Finding the strain along [100] under uniaxial stress at which MnAlGe (P4/nmm) reaches a given uniaxial stress

Using PBEsol in the unnamed plane-wave code, we search for the strain along [100] under uniaxial stress at which the uniaxial stress of MnAlGe (P4/nmm) lies within 0.100 GPa of 1.086 GPa. Only the settings -1, -0.5, +0.5 and +1 % are open to calculation, so the search proceeds over this list alone.

Our first run is made at +0.5 %, and it gives 0.543 GPa. So far the value is too low. Since more stretching needs more tensile stress, the next setting should lie on the side that corrects this, and we therefore try +1 %, which gives 1.096 GPa. This is within the tolerance of the target, so the search ends here.